### Data for crystals of two elements: locating a given phonon-limited resistivity at 300 K

Calculations with PBEsol in the unnamed plane-wave code are used to find, among 12 crystals of two elements, one whose phonon-limited resistivity at 300 K is 10.0 μΩ cm within 1.0 μΩ cm. Candidates are taken one at a time.

Earlier calculations provide the Drude plasma energy of every candidate, as listed in the following table.

```
candidate,structure,Drude plasma energy (eV)
NbRe,Cmme,6.8
Hf2Ni,I4/mcm,2.3
Ag3Pd,Cu3Au type,7.3
In2Ag,P4/mmm,7.4
LaIn3,Cu3Au type,5.8
TaSi2,Cmcm,4.7
KAu2,P6/mmm,4.5
TaAu3,P4/mmm,6.6
TaMo3,P4/mmm,7.8
Al5Mo,R32,4.1
TaNb,CsCl type,9.2
LuAu2,I4/mmm,5.2
```

Earlier results for crystals of two elements show that those with a higher Drude plasma energy mostly have a lower phonon-limited resistivity at 300 K. This trend, which holds for crystals of two elements, guides the choice of candidates. The first calculation, for KAu2, yields 12.2 μΩ cm. Too high, so the search moves to a higher Drude plasma energy. TaSi2, at 4.7 eV, yields 37.6 μΩ cm. With TaSi2 the result moves the wrong way, so the Drude plasma energy is only a rough guide. The search continues from here. Since the result exceeds the target, TaAu3 is chosen next for its higher Drude plasma energy of 6.6 eV. Its value is 10.7 μΩ cm. The search therefore ends here, after three runs, with this crystal as the answer.